The aim is to find, among 14 crystals of space group P6/mmm, one with a volume per atom of 20.7 Å³, give or take 0.7 Å³. Candidates are calculated one by one with PBE in VASP 6.6.1. Here is the mean atomic mass of every candidate, which is known beforehand.

| candidate | mean atomic mass (u) |
|---|---|
| AlTl2 | 145.25 |
| PdPt2Se3 | 122.25 |
| Li2O | 9.96 |
| BaIr2 | 173.92 |
| Ru2Pb | 136.45 |
| InAg2 | 110.19 |
| TiB2H2 | 14.30 |
| Li3ZrN2 | 23.34 |
| Zr3S2 | 67.56 |
| Nb2Sb3F | 95.02 |
| Al3N | 23.74 |
| ScAl3N3 | 23.99 |
| Ta2Ru | 154.32 |
| BeSe2 | 55.65 |

Among crystals of space group P6/mmm, a higher mean atomic mass has mostly gone with a larger volume per atom in earlier results. That is used here to pick candidates. We start with TiB2H2. Its volume per atom comes out at 7.9 Å³. Below target. Next is AlTl2, chosen for its higher mean atomic mass (145.25 u), and it gives 27.9 Å³. Joining the last two results with a straight line suggests a mean atomic mass near 98.11 u. Among those left, Nb2Sb3F is nearest with 95.02 u. It comes out at 24.1 Å³. A straight line through the last two results puts the target at a mean atomic mass of about 50.08 u. Of the crystals left, BeSe2 comes nearest, at 55.65 u, and gives 19.0 Å³. A linear estimate from the last two results points to a mean atomic mass of about 68.77 u. The closest remaining candidate is Zr3S2 (67.56 u), which gives 21.0 Å³. This crystal fits the target, and the search ends here.